This entry determines the thickness of a film with (110) faces at which the density of states near the Fermi level of Sn (I4/mmm) reaches 0.524 states/eV per atom, within 0.001 states/eV per atom, using PBE calculations in GPAW 26.7.0. Of all possible settings, only 5, 10, 15.1 and 20.1 Å are covered by calculations.

At 5 Å, the starting point, the result is 0.434 states/eV per atom. Too low a value at the very first setting, which lies at one end of the range, leaves settings on one side only. Of these, 10 Å is tried next and gives 0.522 states/eV per atom.

Moving further in the same direction, to 20.1 Å, gives 0.590 states/eV per atom. The runs at 10 Å and 20.1 Å enclose the target. The next one, at 15.1 Å, returns 0.524 states/eV per atom. Here the result is close enough to 0.524 states/eV per atom to fall within the tolerance, which ends the search.